The task: find, among 12 crystals that contain nitrogen, a crystal whose density is 7.83 g/cm³ within 0.30 g/cm³. We run PBEsol in VASP 6.6.1, one candidate at a time. We already have the mean atomic mass of each candidate, shown below.

```
candidate           mean atomic mass (u)
B3AsN2 (Imm2)                       22.6
Ta3Mo3C2N (P3)                      96.5
Hf4Ti2CN5 (P-3m1)                   74.3
Ta3WN4 (Imm2)                       97.8
ScIn3N4 (Pm)                        55.7
Hf2N2O (P-1)                        80.2
Mg2NCl (R-3m)                       24.5
Ta4Nb4SiCN4 (C222)                  85.1
Sc4GaIn3N8 (Pm)                     44.1
Ga4P3N (P-43m)                      48.2
AlBSbN (R3m)                        43.4
HfGeSn2N4 (Cm)                      68.1
```

We can use what is known for crystals that contain nitrogen. In earlier results, those with a higher mean atomic mass mostly had a higher density, so that is how we pick.

First up is Mg2NCl, which gives 2.94 g/cm³.

Below the target, so a higher mean atomic mass is next: ScIn3N4 with 55.7 u. Result: 6.10 g/cm³.

From the last two results, a straight line gives a mean atomic mass of about 72.8 u. Closest among the rest is Hf4Ti2CN5 at 74.3 u, which gives 11.37 g/cm³.

A linear estimate through the last two points suggests a mean atomic mass near 61.8 u. HfGeSn2N4, with 68.1 u, is the nearest candidate left, and it gives 7.47 g/cm³.

So here is where the search ends. Going by the results so far and the rule we searched with, the crystal we want should have a mean atomic mass between 68.1 u and 74.3 u. None of the untried candidates falls in that window. The closest we got was HfGeSn2N4, at 7.47 g/cm³.